## Maximum gap near the Fermi level of point defects in crystals that contain aluminium: selection of a candidate

The question is which of 12 point defects in crystals that contain aluminium has a maximum gap near the Fermi level within 0.090 eV of 3.000 eV. PBEsol calculations in VASP are done for one candidate at a time.

The table below lists the distance to the site's neighbours of each candidate, taken from earlier calculations.

| candidate | crystal structure | defect | mean distance to neighbours (Å) |
|---|---|---|---|
| AlGaInN3 | P3m1 | Cd-doped, cell of 36 atoms | 2.18 |
| Sc5AlN6 | P2/m | 20% Mg | 2.27 |
| Al2AsP | R3m | S-doped, +1.5% biaxial strain in the (0001) plane, cell of 28 atoms | 2.45 |
| ScAl7N8 | Cm | 14.3% Hg | 2.23 |
| GaAlN2 | Pmn2_1 | Pb-doped, cell of 32 atoms | 2.25 |
| Al2O3 | R-3c | 8.33% P | 2.34 |
| Al2B3P5 | Cm | Hg-doped, cell of 30 atoms | 2.43 |
| Al2GaSb3 | P3m1 | Hg-doped, cell of 36 atoms | 2.76 |
| Al2GaIn2Sb5 | Imm2 | Cd-doped, cell of 30 atoms | 2.76 |
| AlGaO3 | C2/m | 16.7% Si | 1.67 |
| AlBiO3 | R3c | Cd-doped, cell of 40 atoms | 2.22 |
| Sc2AlGaN4 | I-4 | 25% Pb | 2.30 |

Earlier results for point defects in crystals that contain aluminium show that those with a larger distance to the site's neighbours mostly have a smaller maximum gap near the Fermi level. This was used to guide the choice.

The first candidate is Cd-doped AlGaInN3, with a maximum gap near the Fermi level of 0.664 eV. The value is under the target. Next is AlGaO3 with 16.7% Si, whose distance to the site's neighbours is smaller, at 1.67 Å. The result is 3.062 eV. The search ends here, as this crystal fits the target. In total, two runs were made.